**Which biaxial strain in the (10-10) plane brings GaBO3 (R-3c) to the wanted volume per atom**

To find the biaxial strain in the (10-10) plane at which the volume per atom of GaBO3 (R-3c) comes to 8.97 Å³ (within 0.02 Å³), I did a series of PBEsol calculations with the unnamed plane-wave code. The setup allows runs at 0, +1, +2 and +3 %, but not at any other setting.

At 0 %, the first result was 8.60 Å³. With the current value too low, and given that stretching a crystal usually gives it more volume, the sensible next step was +1 %. It produced 8.72 Å³. A linear estimate from the last two runs gives about +3.1 %. Running at +3 %, the nearest setting available, gave 8.96 Å³. With that, the target of 8.97 Å³ is met within the tolerance, and the search is done.